# Biaxial strain in the (0001) plane and the mean nearest-neighbour distance of Li6ZnCd (R-3m)

This section asks one question. What biaxial strain in the (0001) plane gives Li6ZnCd (R-3m) a mean nearest-neighbour distance of 2.732 Å, within 0.003 Å? Runs with MACE-MPA-0 in MACE 0.3.16 settle it. The available settings are -3.6, -2.4, -1.2 and 0 %. No others can be used.

At 0 %, the first run yields 2.798 Å. The current result is too high. Because stretching a crystal usually moves its atoms apart, the search turned to -1.2 %, which gave 2.785 Å. The value moved the right way but has not reached the target. We continue to -2.4 %. It yields 2.761 Å. The last two runs suggest, on a straight line, about -3.8 %. So the next run is at -3.6 %, the nearest setting. It gives 2.732 Å. This meets the target of 2.732 Å within the tolerance. The search ends after four runs.